Calculations with rev-vdW-DF2 in Quantum ESPRESSO are used to find which of 8 crystals of space group R-3m has a minimum direct gap of 1.63 eV. Candidates are taken one by one, and a deviation of up to 0.06 eV is accepted. Earlier calculations give the formation energy for each candidate, as listed below.

```
candidate	formation energy (eV/atom)
AlTe	-0.3964
GeBi2As2I2	-0.2509
La2GeI2	-1.4862
Pb4As2Te2S5	-0.4308
CdPtCl6	-0.7843
AlSiS	-0.6723
BaGeI2F2	-1.7476
Sb2TeSe2	-0.1840
```

Among crystals of space group R-3m, a higher formation energy mostly goes with a smaller minimum direct gap, according to earlier results. The search uses this as a guide.

For a start, Pb4As2Te2S5 is taken. Its minimum direct gap is 0.21 eV.

The value lies below the target, so the next candidate needs a lower formation energy. La2GeI2, with -1.4862 eV/atom, gives 0.36 eV.

The result is below the target. A crystal with a lower formation energy is next, BaGeI2F2 at -1.7476 eV/atom, and it gives 1.65 eV.

This crystal is the one that was looked for, and the search ends after three runs.